The task is to find, among 9 crystals that contain tin, one whose maximum lasting d-shell moment is 0.44 μB within 0.10 μB. Calculations use PBEsol+DMFT in w2dynamics 1.1.5 on the bands of Quantum ESPRESSO 7.5, one crystal at a time. The structures used here were relaxed with PBEsol in advance. The DMFT results are for the paramagnetic state at 600 K.

Known maximum instantaneous d-shell moment of the candidates, from earlier calculations, is listed below.

| candidate | structure | max. instantaneous moment of a d shell (μB) |
|---|---|---|
| MnCoSn2 | Imm2 | 3.0 |
| MnCo2Sn3 | Imma | 3.1 |
| Fe6SiSn | R-3m | 2.6 |
| MnCu2SnS4 | I-4 | 4.4 |
| NiPd2Sn | P4/mmm | 1.0 |
| FeSn | CsCl type | 1.8 |
| Mn3Ge2Sn | P6/mmm | 2.5 |
| VSnO2 | R-3m | 2.2 |
| MnCu4Sn | R3m | 3.8 |

Earlier results show a pattern for crystals that contain tin. Those with a larger maximum instantaneous d-shell moment mostly also have a larger maximum lasting d-shell moment, which guides the next pick.

The first candidate is Mn3Ge2Sn. Its maximum lasting d-shell moment comes out at 1.81 μB. Above the target. A smaller maximum instantaneous d-shell moment is tried with FeSn (1.8 μB), which gives 0.50 μB. This is the crystal that was sought, and the search ends.